Here the band gap of NaMnH3 (cubic perovskite) should come out at 1.20 eV, within 0.01 eV. The unknown is the biaxial strain in the (111) plane. We search for it with MS2 runs in VASP 6.6.1. The calculations used structures already relaxed with a different method, PBEsol. We can only run the calculations at -1.5, -0.75, 0, +0.75 and +1.5 %.

A first calculation at 0 % gives 1.18 eV.

That is too low. One run cannot show which way to go, so we try a second setting, at +0.75 %. It gives 1.20 eV.

This is within the tolerance, so the search ends.